The aim is to find which of 10 chlorine-doped crystals has a substitution energy of 2.2 eV, within 0.2 eV. The substitution energy is calculated for one candidate at a time with r2SCAN in VASP.

For each candidate, the distance to the site's neighbours was already available from earlier calculations:

```
candidate	crystal structure	defect	mean distance to neighbours (Å)
Cd3Hg3Te4S2	Pm	Cl-doped, cell of 24 atoms	2.9768
Cd3Hg3Se4S2	P3m1	Cl-doped, cell of 36 atoms	2.9311
Zr3HfSi4S4	I4mm	Cl-doped, cell of 24 atoms	2.7632
Zn3SeS2	P3m1	Cl-doped, cell of 24 atoms	2.5590
BP	wurtzite	Cl-doped, cell of 72 atoms	2.2587
Al4SeC2S	I-4	Cl-doped, cell of 64 atoms	2.5677
Cd4Te3Se	Pmm2	Cl-doped, cell of 32 atoms	2.8565
NbN	NiAs type	Cl-doped, cell of 36 atoms	2.4274
Ta2NbN3	Amm2	Cl-doped, cell of 30 atoms	2.3598
MoP	WC type	Cl-doped, cell of 36 atoms	2.5026
```

The choice was guided by earlier results for chlorine-doped crystals, among which those with a larger distance to the site's neighbours mostly have a lower substitution energy. We start with Cl-doped Cd3Hg3Se4S2, which gives a substitution energy of -0.2 eV. Since the value is too low, the next candidate is Cl-doped Zn3SeS2, with a smaller distance to the site's neighbours of 2.5590 Å. Its result is 1.6 eV. A linear estimate from the last two results points to a distance to the site's neighbours of about 2.4350 Å. The closest remaining candidate is Cl-doped NbN, with 2.4274 Å, which gives 3.3 eV. From a straight line through the last two results, the target should lie at a distance to the site's neighbours of about 2.5126 Å. Cl-doped MoP, at 2.5026 Å, is the nearest of those left and gives 3.0 eV. To reach the target of 2.2 eV, the search rule and the values obtained so far call for a distance to the site's neighbours in the range 2.5026 Å to 2.5590 Å. The untried candidates all lie outside this range, and for this reason no further runs were made. The best result remains that of Cl-doped Zn3SeS2, 1.6 eV.